The goal is a minimum direct gap of 0.921 eV, within 0.040 eV. The candidates are 14 crystals that contain zinc. We compute them one by one using optB88-vdW in CP2K. One point on the geometry. The structures come from an earlier relaxation with r2SCAN. We do know the mean atomic mass of every candidate. The table lists it:

```
candidate	structure	mean atomic mass (u)
ZnPb2Te2Se	P3m1	135.66
MgZn2O3	P3m1	33.84
ZnHgSeS	P3m1	94.25
ZnIn2Se4	I-4	87.27
Mg2ZnO3	P3m1	27.00
ZnCdTe2	P3m1	108.25
ZnTe	R3m	96.49
CdZnS2	Pmn2_1	60.48
ZnCdSe2	Pmn2_1	83.93
Zn4CdTe4Se	R3m	96.33
ZnO	R3m	40.69
ZnCdTe2	Pmn2_1	108.25
Zn2Cd3Se2S3	Cm	72.21
ZnCd4Te5	R3m	115.30
```

Here is a rule of thumb for crystals that contain zinc. When the mean atomic mass is higher, the minimum direct gap is mostly smaller. Earlier results support this, and we use it to choose.

The first candidate is ZnCdSe2. Its minimum direct gap comes out at 0.704 eV. We fell short. So we pick Zn2Cd3Se2S3, which has a lower mean atomic mass of 72.21 u. The result is 0.935 eV. This is close enough. Zn2Cd3Se2S3 comes out at 0.935 eV. In total we needed two runs.